Choosing among crystals of four elements by band gap

We search 11 crystals of four elements for a band gap of 5.86 eV, with a tolerance of 0.20 eV, calculating one candidate at a time with PBE0@PBE in GPAW 26.7.0. Before these calculations, all structures were relaxed using PBEsol.

The mean atomic mass needs no calculation, as it is known for all candidates. It is shown in the table below.

| candidate | mean atomic mass (u) |
|---|---|
| RbBa2PCl2 (P-6m2) | 77.0 |
| KLiTa2S6 (R3) | 60.0 |
| Na4SiGeO6 (Cm) | 24.1 |
| Sr2LaNbO6 (Pmm2) | 50.3 |
| Rb3TaNb2O9 (Cm) | 51.1 |
| BaZrGa2O6 (P4/mmm) | 46.4 |
| AlGaIn2S6 (P1) | 51.9 |
| KLiBi2O6 (R32) | 56.0 |
| LaMg2Te3F (P-6m2) | 84.2 |
| BaSrZr2O6 (P4/mmm) | 50.3 |
| CaMgC2O6 (R-3) | 18.4 |

Previous work on crystals of four elements shows that a higher mean atomic mass mostly comes with a smaller band gap, which gives us a sensible order in which to try the candidates.

Our first candidate, CaMgC2O6, gives 8.06 eV.

Too high. A higher mean atomic mass should help, so BaZrGa2O6 is next, with a mean atomic mass of 46.4 u. It gives 4.14 eV.

To bring the value up, we pick a crystal with a lower mean atomic mass: Na4SiGeO6, at 24.1 u. This gives 5.92 eV.

That matches the target of 5.86 eV within the tolerance, and the search is complete after three runs.